### The density of states near the Fermi level of TaC (WC type) as a function of share of C replaced by N

The task is to find the share of C replaced by N that brings the density of states near the Fermi level of TaC (WC type) to 0.63 states/eV per atom within 0.02 states/eV per atom. To this end, calculations were performed with PBEsol in VASP. Runs are possible at 0, 25, 50 and 75 % and at no other settings.

The initial run was made at 75 % and produced 0.34 states/eV per atom. The starting setting was the most extreme one available. Its value fell short of the target. Settings on the far side do not exist, so the search moved the other way. With 50 %, the value is 0.48 states/eV per atom. A straight line through the last two runs reaches the target at about 23 %. The nearest available setting is 25 %, which gave 0.63 states/eV per atom. The search is therefore complete, having required three runs in total.